**Matching a wanted elastic constant C12 among crystals that contain zinc**

The question is which of 12 crystals that contain zinc has an elastic constant C12 of 36 GPa, within 3 GPa. The elastic constant C12 is calculated with MACE-MPA-0 in MACE 0.3.16, for one candidate at a time. Earlier calculations give the volume per atom for every candidate. They are listed below.

| candidate | structure | volume per atom (Å³) |
|---|---|---|
| V3Zn8Pd | P4/mmm | 14.301 |
| LaZnPO | R-3m | 18.636 |
| Zn3Cd2Se4S | R3m | 25.475 |
| TiZn2Co | Heusler | 13.432 |
| MgZn2HgO4 | P3m1 | 13.660 |
| Zn2Co6BN | P4/mmm | 10.700 |
| Zn2Al3InO8 | R-3m | 10.655 |
| ZnGaAu | half-Heusler | 19.273 |
| Zn7Se3S4 | R3m | 21.691 |
| Zn2SO | P4/mmm | 13.181 |
| ZnHgS2 | P-6m2 | 23.471 |
| YbZnS2 | R-3m | 19.401 |

Earlier results for crystals that contain zinc show that those with a larger volume per atom mostly have a lower elastic constant C12. This guides the choice. The first candidate is ZnGaAu. Its elastic constant C12 comes out as 69 GPa. This is too high. So the next candidate should have a larger volume per atom. It is ZnHgS2, with a volume per atom of 23.471 Å³. It gives 69 GPa. This lies above the target. A crystal with a larger volume per atom is tried next: Zn3Cd2Se4S, at 25.475 Å³. The result is 36 GPa. That matches the target. No further crystal needs to be checked.